Target: a volume per atom of 12.565 Å³, within 0.100 Å³, among 10 crystals of space group P4/mmm that contain platinum. Candidates are calculated one at a time with PBE in the unnamed plane-wave code. The table lists the mean atomic mass of each candidate, known beforehand.

<table>
<tr><th>candidate</th><th>mean atomic mass (u)</th></tr>
<tr><td>Mn5Pt2Re</td><td>106.38</td></tr>
<tr><td>InPt5As</td><td>166.45</td></tr>
<tr><td>FeCo6Pt7</td><td>126.79</td></tr>
<tr><td>MnFeCo2Ni2Pt2</td><td>92.02</td></tr>
<tr><td>MnNi6Pt</td><td>75.27</td></tr>
<tr><td>MnCo2Ni2CuPt2</td><td>92.99</td></tr>
<tr><td>Nb2CuPt</td><td>111.11</td></tr>
<tr><td>Co2Pt3Rh</td><td>134.34</td></tr>
<tr><td>PdPt</td><td>150.75</td></tr>
<tr><td>FeHgPt2</td><td>161.65</td></tr>
</table>

For crystals of space group P4/mmm that contain platinum, earlier results indicate that mean atomic masses and volumes per atom mostly rise together. Candidates are chosen accordingly.

First candidate: FeHgPt2. Its volume per atom is 16.105 Å³. Too high. Next is MnCo2Ni2CuPt2, with the lower mean atomic mass of 92.99 u, giving 12.658 Å³. This crystal is the one sought. Search complete.